# Which of the crystals of space group P-43m that contain sulfur meets a target minimum direct gap

The aim is to find, among 8 crystals of space group P-43m that contain sulfur, one with a minimum direct gap of 5.0 eV, give or take 0.1 eV. Candidates are calculated one by one with PBE0@PBE in GPAW. For the record, PBEsol was used to relax the crystal structures before these values were calculated. For every candidate, the mean atomic mass is known in advance, as the table shows.

```
candidate,mean atomic mass (u)
Tl4SnS4,118
Na3CaYS4,36
Li4SO,13
Rb4SnS4,65
K4SnS4,45
Cs4SnS4,87
Ag4SO,80
ZnCd3S4,66
```

Earlier results for crystals of space group P-43m that contain sulfur show that those with a higher mean atomic mass mostly have a smaller minimum direct gap, which helps guide the choice.

We start with Tl4SnS4. Its minimum direct gap comes out at 2.6 eV.

Below target. Next is Na3CaYS4, chosen for its lower mean atomic mass (36 u), and it gives 5.0 eV.

This crystal meets the target, so the search is done.